This report tracks a search among 10 crystals that contain lead for a band gap of 0.973 eV within 0.100 eV, using r2SCAN in VASP, one candidate per run. All calculations use structures relaxed with rVV10. The mean atomic mass is available for all candidates:

| candidate | mean atomic mass (u) |
|---|---|
| PbO (P4/nmm) | 111.6 |
| PbBr2 (P6_3mc) | 122.3 |
| SiPbP2 (R3m) | 74.3 |
| Ge2SnPbSe4 (Pm) | 98.4 |
| GeSnPb3C3 (P3m1) | 106.1 |
| Si4Ge2PbC3 (P3m1) | 50.1 |
| Pb4TeSeS2 (Pm) | 137.4 |
| GePbSe2 (Pmc2_1) | 109.4 |
| PbI2 (P6_3mc) | 153.7 |
| SnPbTeSe (R3m) | 133.1 |

The choice is guided by earlier results for crystals that contain lead: there, a higher mean atomic mass mostly means a larger band gap.

Starting with PbO, we obtain a band gap of 1.582 eV.

This is too high, so next is a crystal with a lower mean atomic mass: Ge2SnPbSe4, with 98.4 u. It gives 0.965 eV.

This crystal is therefore the one looked for. Search complete after two runs.